I ask at which strain along the line at right angles to a shortest lattice vector under uniaxial stress the mean nearest-neighbour distance of CoC2S2N2 (single layer) reaches 1.4161 Å, within 0.0009 Å, and answer it with PBE calculations in the unnamed code. Calculations can be done at 0, +1.5, +3 and +6 % and at no other settings.

The run at 0 % comes first and gives 1.4071 Å. I next try +1.5 %, because the current value is too low and stretching a crystal usually moves its atoms apart. The run gives 1.4111 Å. A linear estimate from the last two runs puts the target near +3.4 %. I run at +3 %, the closest available setting, and get 1.4155 Å. With this value inside the tolerance, the search is complete after three runs.